A minimum direct gap of 1.31 eV, within 0.06 eV, is the target for a search among 9 crystals of four elements. The calculations use PBE+D3(BJ) in GPAW 26.7.0, one candidate after another. The geometries used here had been relaxed with LDA. Known values of the mean atomic mass for all candidates:

| candidate | structure | mean atomic mass (u) |
|---|---|---|
| AlInAsP | R3m | 61.9 |
| AlGa5AsP5 | Cm | 50.4 |
| NaLaSn2O6 | Pmm2 | 49.5 |
| Rb2LiBiCl6 | P4/mmm | 60.0 |
| LiLaSn2O6 | Pmm2 | 47.9 |
| KLaSn2O6 | P4/mmm | 51.1 |
| Al3Ga5As5P3 | P3m1 | 56.1 |
| Zn4TeSe2S | Amm2 | 72.4 |
| Cs2LiBiCl6 | P4/mmm | 69.4 |

The search is guided by a trend seen in earlier results for crystals of four elements: where the mean atomic mass is higher, the minimum direct gap is mostly smaller.

First comes AlInAsP. Its minimum direct gap is 1.39 eV.

To lower the result, a crystal with a higher mean atomic mass is taken: Cs2LiBiCl6 (69.4 u). Its result is 1.35 eV.

This is the crystal that was looked for, and the search stops here.